## Tuning the volume per atom of MgZn5O6 (P3m1): a search over share of Zn replaced by Cd

At which share of Zn replaced by Cd does the volume per atom of MgZn5O6 (P3m1) come to 14.6 Å³, within 0.2 Å³? Calculations with PBE, run in the unnamed code, are used to find out. Runs can be carried out at 0, 20, 60, 80 and 100 %, and nowhere in between.

At 80 %, the first calculation gives 15.3 Å³.
As the result is too high and the direction is not yet known, a further run is made at 60 %. This gives 14.5 Å³.
As this is within the tolerance around the target, the search ends.
An interpolation between the runs puts the point of exactly 14.6 Å³ at roughly 62.5 %.